This search looks through 13 crystals of space group Cmcm for a bulk modulus of 38 GPa, within 6 GPa. I ran PBEsol calculations in VASP for one candidate after another.

For each candidate, the volume per atom from earlier calculations is as follows.

```
candidate	volume per atom (Å³)
TiSi2	13.91
SnSbClO2	17.51
K2AuAs	28.81
BaPb	40.30
HfSi2	15.89
BiCN2F	12.61
AgAuSe	21.73
ZrSi2	16.33
NbSi	15.11
WO3	13.97
Ti3Ru	15.12
InI	34.66
Al3SbAs2	19.74
```

Among crystals of space group Cmcm, earlier results indicate that a larger volume per atom usually comes with a lower bulk modulus. This tells me which candidate to try.

1. My first calculation was for InI. It gave 21 GPa.
2. Since the value falls short of the target, I took K2AuAs, whose volume per atom is smaller at 28.81 Å³. The result was 23 GPa.
3. To bring the value up, I picked Al3SbAs2, with a smaller volume per atom (19.74 Å³), and got 79 GPa.
4. To bring the value down, I picked AgAuSe, with a larger volume per atom (21.73 Å³), and got 40 GPa.

This crystal is the one I was looking for.